## A survey of crystals that contain magnesium for a target density

Calculations with VASP, using PBE, are performed candidate by candidate in order to find which of 12 crystals that contain magnesium has a density of 7.7 g/cm³, within 0.1 g/cm³. The following table lists the known mean atomic mass of all candidates.

```
candidate   structure  mean atomic mass (u)
Mg2TiGeO6          R3                    27
MgHfAs2         I-42d                    88
MgZnCd2Se4         Pm                    79
La2MgMoO6         R-3                    49
MgNb2O6      P4_2/mnm                    34
Mg2TiSiO6          Cm                    22
BaMgAs         I4/mmm                    79
MgZn3S4          Pmm2                    44
MgAl3B8          Pmmm                    16
MgCdAg2        P4/mmm                    88
MgZn5Sb4        P-42m                    84
MgZnS2             Cm                    38
```

The choice is guided by earlier results for crystals that contain magnesium, in which the density is mostly higher where the mean atomic mass is higher. Starting with MgAl3B8, one obtains a density of 3.0 g/cm³. The value lies below the target, and MgCdAg2, whose mean atomic mass of 88 u is higher, is tried next. The result is 7.7 g/cm³. This is the crystal that was sought, and the search ends after two runs.